The aim is to find the biaxial strain in the (0001) plane at which the volume per atom of NiCl2 (R-3m) reaches 19.56 Å³, within 0.06 Å³, using PBE+D3(BJ) calculations in GPAW 26.7.0. We can run the calculations at -4.5, -3, -1.5 and 0 %, and at no other settings.

The search begins at -4.5 %, which gives 18.40 Å³. The value so far is too low. Because stretching a crystal usually gives it more volume, the next run uses -1.5 %, which gives 19.18 Å³. Following a linear estimate from the last two results, the target lies near 0.0 %, so the next run is at 0 %. It gives 19.57 Å³. Being within the tolerance, this result concludes the search.